### Finding the right biaxial strain in the (0001) plane for the mean nearest-neighbour distance of CeZr (R-3m)

Our aim was to tune the biaxial strain in the (0001) plane until the mean nearest-neighbour distance of CeZr (R-3m) came within 0.002 Å of 3.224 Å. All runs were done in GPAW with PBEsol. The calculations could be done at 0, +0.5, +1 and +1.5 % only.

We started at 0 % and got 3.207 Å. Since stretching a crystal usually moves its atoms apart and our value was too low, it made sense to try +1 % next. That run gave 3.239 Å. Drawing a straight line through the last two results puts the target near +0.53 %, so we ran the closest available setting, +0.5 %, and got 3.223 Å. That lies within the tolerance of the target, so no more runs are needed.